**Identifying a crystal with a chosen minimum direct gap among crystals that contain phosphorus**

We search 11 crystals that contain phosphorus for one with a minimum direct gap of 1.586 eV to within 0.040 eV, computing each candidate in turn with WC in GPAW 26.7.0. All structures had been relaxed with PBE prior to these calculations.

For all candidates, the mean atomic mass is available beforehand:

```
candidate	structure	mean atomic mass (u)
Ga3In2P5	Imm2	59.37
Ga2AsP	R3m	61.34
Cu2SiP2Cl2	Fmm2	41.15
KSbP2O8	R-3	29.23
K3GaP2	C2/c	41.49
Ga5AsP4	Cm	54.74
Al2Ga3InP6	Pm	46.98
AlGa5P6	Pm	46.79
K4CdP2	R-3m	47.25
AlIn5P6	Pm	65.58
Ga8SbP7	Cm	56.02
```

Guided by earlier results for crystals that contain phosphorus, in which the minimum direct gap is mostly smaller where the mean atomic mass is higher, the search proceeds accordingly.

The first candidate is AlIn5P6, with a minimum direct gap of 0.643 eV. To raise the result, the search moves to a lower mean atomic mass with Ga5AsP4 (54.74 u), which gives 1.180 eV. From a straight line through the latest two points, the target corresponds to a mean atomic mass of about 46.54 u. We calculate AlGa5P6 (46.79 u), the closest match, and obtain 1.561 eV. This is the crystal sought, and the search ends after three runs.